This section looks for a crystal among 15 crystals of space group R3m whose maximum zone-centre phonon frequency without LO shift is 237 cm⁻¹, give or take 30 cm⁻¹. Candidates are calculated one by one with PBEsol in the unnamed code. Each candidate's volume per atom has been calculated before, and the values are gathered here.

| candidate | volume per atom (Å³) |
|---|---|
| Zn5Te2Se3 | 24.5 |
| Si3Ge11 | 22.1 |
| GeSnSeS | 22.8 |
| AlGa4P2N3 | 14.4 |
| Al2InB2N5 | 9.5 |
| HfGe2N4 | 11.2 |
| NaMoSO | 13.4 |
| MgCd4Te5 | 34.0 |
| RbLiTaNbO6 | 12.8 |
| Al2In3N5 | 13.4 |
| Al3GaInAs5 | 23.8 |
| ZnPbSeS | 27.6 |
| AlGaIn2N4 | 13.1 |
| Al3Cu3Ag | 14.1 |
| AlGa2In2P5 | 22.2 |

For crystals of space group R3m, a larger volume per atom has mostly gone along with a lower maximum zone-centre phonon frequency without LO shift in earlier results. That trend guides which candidate to try.

The first candidate is AlGa2In2P5, with a maximum zone-centre phonon frequency without LO shift of 437 cm⁻¹. Too high, so a larger volume per atom is called for. The next choice is ZnPbSeS, at 27.6 Å³, and it yields 295 cm⁻¹. Since the result is above the target, the next candidate should have a larger volume per atom. We pick MgCd4Te5 (34.0 Å³), which gives 261 cm⁻¹. This is the crystal we were looking for, so the search stops here.